## Which biaxial strain in the (0001) plane brings YAlO3 (R32) to the target strain normal to the plane?

Here we search for the biaxial strain in the (0001) plane at which the strain normal to the plane of YAlO3 (R32) equals 0.9 % to within 0.2 %, using r2SCAN in GPAW. The workflow supports runs at -2, -1, +1 and +2 % and at no other settings.

Our first run is at +1 % and gives -1.0 %. With the value too low at this point, the physics helps: a crystal that is stretched in a plane usually gets thinner across it. Following that, the next setting is -2 %, which gave 2.1 %. Drawing a straight line through the last two results puts the target at about -0.8 %. We run at -1 %, the closest setting available, and get 1.0 %. With that, the result is within the tolerance and the search is done.

The table below lists every run from this section in the order it was carried out.

```
strain (%)  normal strain (%)
1                        -1.0
-2                        2.1
-1                        1.0
```